Question: at what pressure does the volume per atom of LaYGa2O6 (P4/mmm) reach 11.0 Å³, within 0.1 Å³? I answered this with PBE calculations in VASP. The setting can only take the values 0, 3, 6 and 12 GPa.

Starting at 0 GPa gives 11.6 Å³. Current result: too high. Pressure lowers the volume per atom, so the correction points one way, and 6 GPa is the next run. It gives 11.3 Å³.

Fitting a line through the last two results puts the target near 12.0 GPa. I ran the nearest setting, 12 GPa: 11.0 Å³. This meets the target within the tolerance. Total: three runs.